Here the strain along [0001] under uniaxial stress serves as the setting to be tuned. The goal is a minimum direct gap of 1.096 eV for Mg2ZnCd4Se7 (R3m), within 0.006 eV, as calculated with PBE in SIESTA. Each crystal structure had first been relaxed using PBEsol. The calculations are available only at the following settings: 0, +1, +2 and +3 %.

A first calculation is made at +3 %. It yields 1.010 eV. The first run was made at an extreme setting. Its result was too low. This left only the settings on one side as candidates. The next choice was +2 %, which gave 1.054 eV. The last two runs suggest, by a linear estimate, a setting of about +1.0 %. The closest available one is +1 %. It gives 1.093 eV. The result meets the target of 1.096 eV within the tolerance. No further run is needed, and the search ends after three runs.